## Identifying a crystal with a prescribed Young's modulus among crystals that contain oxygen

The aim is to identify which of 13 crystals that contain oxygen has a Young's modulus of 141.93 GPa, to within 5.00 GPa. The Young's modulus is calculated with SevenNet-l3i5 in SevenNet, one candidate at a time. For each candidate, the volume per atom has been determined in previous calculations, as summarised in the table below.

```
candidate         volume per atom (Å³)
SrMnWO6 (P312)                   13.89
Ce2LuYO6 (P3m1)                  14.45
TaAg2SbO6 (R-3)                  12.32
Y3Al4GaO12 (R3)                  10.33
LaScAu2O4 (C2/m)                 16.95
InPN2O (Cm)                      13.72
MgGeO2 (R-3m)                    11.52
Sc4SeS2O3 (C2)                   16.55
ZrO2 (I4_1/amd)                  14.87
ZrHfGe2O8 (Cm)                   13.07
LiTaNbAgO6 (R3)                  12.06
TeSeO6 (R-3)                     11.02
LuGa3O6 (R3)                     10.91
```

For crystals that contain oxygen, previous results suggest that the volume per atom and the Young's modulus tend to move in opposite directions: those with a larger volume per atom mostly have a lower Young's modulus. This serves as a guide in the present search.

The calculation for Y3Al4GaO12, taken first, gives 220.96 GPa.

Since the result exceeds the target, the next candidate is chosen with a larger volume per atom. This is InPN2O, with a volume per atom of 13.72 Å³, and its calculation yields 100.53 GPa.

A straight line through the last two results places the target at a volume per atom of about 12.55 Å³. Of the remaining candidates, TaAg2SbO6 comes nearest, with 12.32 Å³, and it gives 196.68 GPa.

A linear estimate from the last two results puts the target near a volume per atom of 13.12 Å³. The closest remaining candidate is ZrHfGe2O8 (13.07 Å³), which yields 140.62 GPa.

The deviation from the target lies within the tolerance. This crystal is accordingly the one sought, found after four runs.